Calculations with PBEsol in VASP 6.6.1 are used to find the strain along [0001] under uniaxial stress that brings the mean nearest-neighbour distance of FeNi2Pt (R-3m) to 2.4854 Å, within 0.0008 Å. Calculations can be done at -1, -0.5, 0, +0.5 and +1 % and at no other setting.

The first run, at 0 %, gives 2.4836 Å. It is known that stretching a crystal usually moves its atoms apart. With the current value too low, the search continues at +0.5 %, which yields 2.4877 Å. The neighbouring settings 0 % and +0.5 % give results on either side of 2.4854 Å, but neither lies within the tolerance. The closer of the two is 0 %, with 2.4836 Å. A straight line between the two results reaches 2.4854 Å at about +0.22 %.